**A search over crystals that contain mercury for a chosen value of effective hole mass**

Among 12 crystals that contain mercury, we look for one with an effective hole mass of 0.28 mₑ, within 0.04 mₑ. The effective hole mass is calculated with mBJ in VASP for one candidate after another. The crystal structures used here had been relaxed beforehand with r2SCAN. Earlier calculations have already provided the minimum direct gap for all candidates. They are collected in the following table.

| candidate | minimum direct gap (eV) |
|---|---|
| Hg3SeS2 (R3) | 0.4 |
| Cd3Hg3SeS5 (P3m1) | 1.1 |
| AgHgBiS3 (Cc) | 1.9 |
| Zn2CdHg2S5 (Imm2) | 1.9 |
| Cd4Hg2SeS5 (P3m1) | 1.0 |
| CaHgSO (P6_3mc) | 2.1 |
| AgHgAsS3 (Cc) | 1.9 |
| ZnHgTeS (P3m1) | 0.4 |
| AlInHgTe2S2 (C2) | 1.6 |
| HgS (wurtzite) | 0.7 |
| AgHgPS3 (Cc) | 1.9 |
| Na4HgAs2 (R-3m) | 1.8 |

A useful guide comes from earlier results for crystals that contain mercury. Those with a larger minimum direct gap mostly have a larger effective hole mass, so we pick candidates with this in mind. Starting with Cd3Hg3SeS5, we obtain 0.43 mₑ. The result is above the target. We therefore try HgS, with a smaller minimum direct gap of 0.7 eV, and obtain 0.26 mₑ. This value is within the tolerance, so this crystal is the one we wanted.